### The biaxial strain in the (001) plane that gives TaNbCN (Pm) a chosen volume per atom

For TaNbCN (Pm), the volume per atom depends on biaxial strain in the (001) plane. The aim is a value of 11.630 Å³, within 0.020 Å³. The calculations are done with PW91 in SIESTA. The settings at which a calculation may be performed are restricted to -1, 0, +1 and +2 %.

Start at 0 %. The result is 11.293 Å³.

So far the result was too low. It is known that stretching a crystal usually gives it more volume. That pointed to +2 % as the next setting. The run gave 11.622 Å³.

This is within the tolerance. The search ends here.